Adjustment of biaxial strain in the (001) plane to reach a set volume per atom for ZnCdSeS (Pmm2)

For ZnCdSeS (Pmm2), the biaxial strain in the (001) plane giving a volume per atom of 25.029 Å³, to within 0.030 Å³, was sought through a series of calculations with SevenNet-0 in SevenNet 0.13.0. At no setting other than -1.6, -0.8, 0, +0.8 and +1.6 % was a run possible.

A first calculation at 0 % yielded 24.792 Å³.
The value so far was too low. Since stretching a crystal usually gives it more volume, the next run used +1.6 %, which gave 25.047 Å³.
The result lay within the tolerance around the target of 25.029 Å³, so no further run was made.